Finding the pressure at which SnPbSeS (R3m) reaches a set lattice parameter c

Target: a lattice parameter c of 20.24 Å, within 0.02 Å, for SnPbSeS (R3m). Setting varied: pressure. Method: PBEsol in VASP. Calculations are available only at 0, 1, 2 and 3 GPa.

Starting at 2 GPa, the value is 20.30 Å. It is known that pressure usually shortens the lattice parameters. The value so far is too high, so the search continues with 3 GPa, which yields 20.20 Å. The search ends without a match. The neighbouring settings 2 GPa and 3 GPa give results on either side of 20.24 Å, both outside the tolerance. 3 GPa comes closest, with 20.20 Å. Linear interpolation puts the target at about 2.6 GPa.